Screening crystals of space group P-62m by minimum direct gap

This exercise looks for a minimum direct gap of 2.0 eV, within 0.1 eV, among 13 crystals of space group P-62m. Candidates are run one after the other with PBEsol in VASP 6.6.1. For each candidate the volume per atom is already known from previous calculations, as shown below.

```
candidate	volume per atom (Å³)
KO	17.752
Rb5NaSe3	39.858
NaCaP	22.226
NaSrP	24.746
NaSrAs	26.497
ThK2F6	15.697
Ca2H3NO6	9.521
Cs5NaSe3	44.112
RbO	20.600
NaS	22.021
BaNaP	27.785
K5LiSe3	34.536
K5CuSe3	34.744
```

Among crystals of space group P-62m, a larger volume per atom has mostly gone with a smaller minimum direct gap in earlier results. The search uses this to choose candidates. First we calculate NaCaP: the minimum direct gap is 1.3 eV. The result falls short of the target. We pick a crystal with a smaller volume per atom, KO at 17.752 Å³, and obtain 2.2 eV. Drawing a straight line through the last two results gives a volume per atom of about 18.746 Å³ for the target. Next, then, is RbO (20.600 Å³), with 2.0 eV. This crystal meets the target of 2.0 eV, and the search stops here.